Using PET-OMAD-S in UPET, we go through 9 crystals that contain cadmium one by one, looking for a transverse speed of sound of 1.620 km/s within 0.040 km/s.

The following table gives the known mean atomic mass of each candidate.

```
candidate               mean atomic mass (u)
CdSnBiAs (R3m)                           129
Mg3Cd5Si4 (P-43m)                         62
ZnCd3TeSe3 (R3m)                          96
Mg2ZnCdHg2Te6 (Pmn2_1)                   116
MgZn2CdS4 (R3m)                           49
MgCdGe2O6 (R3)                            38
Cd5HgTe6 (P31m)                          127
Zn6CdHgS8 (P3m1)                          60
Zn2CdTeS2 (P3m1)                          72
```

Past results for crystals that contain cadmium point the way: a higher mean atomic mass has mostly come with a lower transverse speed of sound, and the choice follows from that.

To start, we calculate MgCdGe2O6 and get 3.502 km/s.

Being too high, this points towards a higher mean atomic mass. The candidate CdSnBiAs, with a mean atomic mass of 129 u, gives 1.341 km/s.

A straight line through the last two results puts the target at a mean atomic mass of about 117 u. Of the candidates left, Mg2ZnCdHg2Te6 comes nearest (116 u), and it gives 1.472 km/s.

Drawing a straight line through the last two points, the target should sit at a mean atomic mass near 101 u. The closest remaining candidate is ZnCd3TeSe3 at 96 u, which gives 1.737 km/s.

The search stops here without a match. Going by the results so far and the rule that guided the search, the crystal we are after should have a mean atomic mass between 96 u and 116 u, but none of the candidates not yet tried falls in that range. The closest result came from ZnCd3TeSe3, at 1.737 km/s. This took four runs in total.